The question is which of these 9 sheets that contain magnesium has an ionisation energy of 8.15 eV, within 0.10 eV. The ionisation energy is calculated with HSE06@PBE in GPAW, one candidate at a time. These runs start from structures that had already been relaxed with PBE+D3(BJ).

Here is the band gap of each candidate, taken from earlier calculations:

```
candidate          form  band gap (eV)
MgZnH4O4       2 layers           4.44
Mg4H2O5    single layer           4.16
MgZnI4         2 layers           2.86
MgH2O2         5 layers           5.02
CaMgCl4        2 layers           6.85
MgHgI4         2 layers           2.71
MgCl2          2 layers           7.27
Mg2SnBr6   single layer           3.66
MgZnCl4        2 layers           5.98
```

In earlier results for sheets that contain magnesium, the band gap and the ionisation energy mostly rise together. A larger band gap therefore points to a higher ionisation energy, and that guides the choice.

The search begins with MgH2O2, which gives 5.87 eV.

The result is below the target, so I moved to a crystal with a larger band gap, namely CaMgCl4 at 6.85 eV. It gives 9.08 eV.

Linearly, the last two results point to a band gap near 6.32 eV. The next candidate is MgZnCl4, whose band gap of 5.98 eV is nearest, and it gives 8.94 eV.

After three runs, the search ends without a match. Going by the results so far and the rule that guided the search, the crystal we want should have a band gap between 5.02 eV and 5.98 eV, but none of the untried candidates falls in that window. The closest result was that of MgZnCl4, at 8.94 eV.